This experiment searches 11 crystals that contain lanthanum for a formation energy of −2.52 eV/atom, with a tolerance of 0.10 eV/atom. The formation energy of each candidate is obtained separately with PBEsol in Quantum ESPRESSO. The table below lists the mean nearest-neighbour distance of each candidate, taken from earlier calculations.

```
candidate            mean nearest-neighbour distance (Å)
LaNbPb2O6 (P4/mmm)                                 2.243
La2Y2Sc3AlO12 (P-4)                                2.055
CaLa2Cu2O6 (I4/mmm)                                2.099
LaAl3Ag2 (P6/mmm)                                  2.784
LaH3 (Fm-3m)                                       2.383
LaZn2 (Imma)                                       2.755
Ba2LaRuO6 (P-1)                                    2.149
La2AlFeO6 (Fm-3m)                                  2.045
LaB2ClO4 (P-1)                                     1.664
NaLaMoO5 (P4/nmm)                                  2.043
La2In8Ir (P4/mmm)                                  3.046
```

Earlier results for crystals that contain lanthanum show that those with a larger mean nearest-neighbour distance mostly have a higher formation energy. This guides the choice of candidates. The first candidate is LaH3, and its formation energy comes out at −0.65 eV/atom. The result exceeds the target. The next candidate therefore has a smaller mean nearest-neighbour distance: LaB2ClO4 (1.664 Å), which gives −2.79 eV/atom. This is too low, so a crystal with a larger mean nearest-neighbour distance is taken next: La2AlFeO6, with 2.045 Å. It gives −2.89 eV/atom. La2AlFeO6 does not follow the working rule: its result lies further from the target. The mean nearest-neighbour distance cannot be the whole story, so the search proceeds. Since the value lies below the target, Ba2LaRuO6 is chosen for its larger mean nearest-neighbour distance of 2.149 Å. Its result is −2.46 eV/atom. The crystal sought has thus been found, and the search is complete.